Among 12 crystals that contain zirconium, we look for a band gap of 4.80 eV within 0.20 eV, calculating one candidate after another with TASK in GPAW 26.7.0. Before these calculations, all structures were relaxed with a different method, r2SCAN.

The mean atomic masses of the candidates, known in advance, are:

```
candidate                   mean atomic mass (u)
ZrGeO4 (P4/nbm)                               38
ZrSeO (P4/nmm)                                62
ZrTeO (P4/nmm)                                78
Ba3ZrSn2O9 (P-3m1)                            59
Zr2HfSiO8 (Immm)                              43
Zr2N2O (I4/mmm)                               45
ZrPdSn (half-Heusler)                        105
BaZrSe3 (cubic perovskite)                    93
Sr2ZrHfO6 (P2_1/c)                            54
ZrHfSi2O8 (Imm2)                              38
ZrO2 (P4_2/nmc)                               41
ZrTiPb2O6 (I4mm)                              65
```

In earlier results for crystals that contain zirconium, the mean atomic mass and the band gap mostly moved in opposite directions, with a higher mean atomic mass matching a smaller band gap. This informs which candidate comes next.

We begin with ZrTeO, which gives 1.31 eV. The result falls short of the target. We move to a lower mean atomic mass and take ZrGeO4 (38 u), which yields 4.79 eV. That meets the target of 4.80 eV within the tolerance. The search ends here, after two runs.